A target band gap of 1.72 eV for YSc2In3N6 (C2/m), within 0.02 eV, is approached by varying the biaxial strain in the (010) plane, with each run computed using PBEsol in GPAW. The search was confined to the discrete settings 0, +0.5, +1 and +1.5 %.

At 0 %, a value of 1.85 eV is obtained. The value from the first run at an extreme setting was found to be too high, which left settings on one side only. +1 % was taken next and gave 1.75 eV. A linear estimate from the last two runs places the target near +1.30 %, so the closest available setting, +1.5 %, is used next and yields 1.67 eV. No setting meets the tolerance. The neighbouring settings +1 % and +1.5 % give results either side of the target of 1.72 eV, but neither lies close enough. The nearer is +1 %, with 1.75 eV, and a straight line between the two results reaches 1.72 eV at about +1.19 %.